## Locating the biaxial strain in the (11-20) plane at which Al2AsP (R3m) reached the desired volume per atom

For Al2AsP (R3m), the aim was to find the biaxial strain in the (11-20) plane at which the volume per atom came to 21.81 Å³, to within 0.03 Å³. This was done by calculations with SevenNet-0+D3(BJ), using SevenNet. Calculations could be performed at 0, +0.75, +1.5 and +2.25 %, and at these settings alone.

The first run, at 0 %, gave 21.48 Å³.

The current result was too low. As stretching a crystal usually gives it more volume, the setting was moved to +1.5 %, where the value came out at 21.83 Å³. This result met the target of 21.81 Å³ within the tolerance, which ended the search after two runs.